Aim: find the biaxial strain in the (001) plane at which BeGa2O4 (P2_1/m) has a maximum zone-centre phonon frequency without LO shift of 802.2 cm⁻¹, within 0.9 cm⁻¹. The runs use PBE in the unnamed plane-wave code. Runs can only be done at 0, +1.2, +2.4 and +3.6 %. Nothing in between is available.

We begin at 0 %, which gives 815.0 cm⁻¹.

As the opening run used the end-most setting and the result was too high, the search can only go one way from here. +2.4 % gave 802.1 cm⁻¹.

This meets the target of 802.2 cm⁻¹ to within the tolerance, and the search ends.